At which pressure does the band gap of MgF2 (rutile) reach 6.98 eV, within 0.02 eV? To answer this, calculations with PBEsol in the unnamed plane-wave code are run at several settings. Runs can be made at -2, -1, 0, 0.9, 2.1, 4.5, 9, 15, 22.5 and 30 GPa, but not at values in between or beyond these.

At -1 GPa, the initial run gives a value of 6.82 eV. The value so far lies below the target. Since one run cannot show the direction to go, we try 4.5 GPa next and obtain 7.17 eV. Since the runs at -1 GPa and 4.5 GPa bracket the target, we choose 0.9 GPa, which lies between them, and obtain 6.95 eV. The target lies between the results at 0.9 GPa and 4.5 GPa, so the next run is at 2.1 GPa, between the two. It gives 7.03 eV. No available setting reaches the target. The two neighbouring settings 0.9 GPa and 2.1 GPa bracket 6.98 eV, yet both results miss it by more than the tolerance. Of these, 0.9 GPa comes closest with 6.95 eV, and a linear interpolation places the target at about 1.35 GPa.

The table below lists all of the runs described above, in the order in which they were made.

```
pressure (GPa),band gap (eV)
-1,6.82
4.5,7.17
0.9,6.95
2.1,7.03
```